**Target mean nearest-neighbour distance in crystals of space group Cmc2_1**

Goal: a mean nearest-neighbour distance of 1.658 Å, within 0.030 Å, among 12 crystals of space group Cmc2_1. Method SevenNet-0, program SevenNet 0.13.0, one crystal per run. Known mean atomic mass for all candidates:

\begin{tabular}{lr}
\hline
candidate & mean atomic mass (u) \\
\hline
ScNbO4 & 34 \\
Rb2PbO3 & 71 \\
TaGaO4 & 52 \\
Si2N2O & 20 \\
Al2InN3 & 35 \\
Co3Rh & 70 \\
TaAlO4 & 45 \\
LaTaO4 & 64 \\
Cs2PbO3 & 87 \\
SrMgCl4 & 42 \\
Co3Ir & 92 \\
K2PbO3 & 56 \\
\hline
\end{tabular}

For crystals of space group Cmc2_1, earlier results give a trend: where the mean atomic mass is higher, the mean nearest-neighbour distance is mostly larger. The choice of candidates follows this. Run 1, SrMgCl4: mean nearest-neighbour distance 2.585 Å. Above target, so lower mean atomic mass next: Si2N2O, mean atomic mass 20 u, gives 1.678 Å. This is the crystal sought. Search closed.